Among 12 crystals that contain germanium, the aim is to find one whose band gap equals 1.371 eV to within 0.070 eV. Candidates are calculated one after another with PBEsol in ABINIT. Earlier calculations give the volume per atom of each candidate, listed in the following table.

| candidate | structure | volume per atom (Å³) |
|---|---|---|
| Sc2GeTe4 | Cmme | 28.0 |
| ZnGeN2 | Pna2_1 | 11.3 |
| Ge2Pb3C | P3m1 | 27.2 |
| SiGeSn2O8 | I-4 | 10.1 |
| ZrGeO4 | Cmmm | 11.1 |
| SiGe2C3 | P3m1 | 11.4 |
| WGeTe8 | P422 | 31.1 |
| Si2GeSn | P3m1 | 23.9 |
| ZrPtGe | half-Heusler | 19.2 |
| ZnGeN2 | R-3m | 9.5 |
| Li4GeO4 | Cmcm | 9.5 |
| SiGe2Pb3 | P3m1 | 31.0 |

For crystals that contain germanium, earlier results indicate that the volume per atom and the band gap mostly move in opposite directions: a larger volume per atom tends to accompany a smaller value of band gap. The choice of candidates follows this.

1. The search starts with SiGeSn2O8, whose band gap comes out as 1.575 eV.
2. Too high a value calls for a larger volume per atom, so SiGe2C3 (11.4 Å³) follows. It gives 1.360 eV.

With this result the search for a crystal matching 1.371 eV is complete.